### Ti4Pd3PtSi8 (Pm): finding the shear strain between [010] and [001] that gives the wanted mean nearest-neighbour distance

We want the mean nearest-neighbour distance of Ti4Pd3PtSi8 (Pm) to be 2.4903 Å, give or take 0.0006 Å. The setting we change is the shear strain between [010] and [001]. Each run is a PBE calculation in VASP 6.6.1. Keep the available settings in mind. They are 0, +1.2, +2.4 and +3.6 %, and nothing in between.

The first run, at 0 %, gives 2.4936 Å. The first run sat at one end of the settings, and the value was too high. There is nowhere to go but the other way. So the next run uses +1.2 %, which gives 2.4902 Å. That is within the tolerance, so the search stops here. Between the runs, interpolation gives about +1.16 % for exactly 2.4903 Å.